# Finding the share of Te replaced by S that gives ZnCd2Te3 (C2) a target lattice parameter b

The target is a lattice parameter b of 6.37 Å for ZnCd2Te3 (C2), with a tolerance of 0.03 Å, and the setting to be varied is the share of Te replaced by S. The calculations are done with PET-MAD-S 1.6+D3(BJ) in UPET. The calculations are possible at the settings 0, 16.7, 50, 83.3 and 100 % and at no others.

The search begins at 50 %, where the result is 6.03 Å. The result so far is too low, but with only one point the direction of change is not yet known. A second run at 0 % gives 6.37 Å. This result lies close enough to the target, so no further runs are needed.